Finding a target elastic constant C12 among crystals of space group R-3m

The target is an elastic constant C12 of 27.2 GPa, with a tolerance of 2.0 GPa. The candidates are 9 crystals of space group R-3m. The elastic constant C12 comes from PET-OMat-S+D3(BJ) calculations in UPET 0.3.1, one crystal at a time.

The table lists the mean nearest-neighbour distance of each candidate, taken from earlier calculations.

```
candidate    mean nearest-neighbour distance (Å)
MgSnN2                                      2.23
GaInCu2O4                                   1.91
MnBi2Te2Se2                                 2.87
PbBi6S10                                    2.80
InP                                         2.39
AlP                                         2.29
GaP                                         2.29
BP                                          1.85
Cs2BrCl                                     3.54
```

The choice is guided by earlier results for crystals of space group R-3m. In these, a larger mean nearest-neighbour distance mostly comes with a lower elastic constant C12.

The first candidate is GaP. Its elastic constant C12 comes out at 42.0 GPa. Above the target. The search turns to InP, whose mean nearest-neighbour distance is 2.39 Å, a larger value. Its result is 39.3 GPa. This is too high. A crystal with a larger mean nearest-neighbour distance is next: PbBi6S10, with 2.80 Å. It gives 26.7 GPa. This crystal is the match. The search took three runs.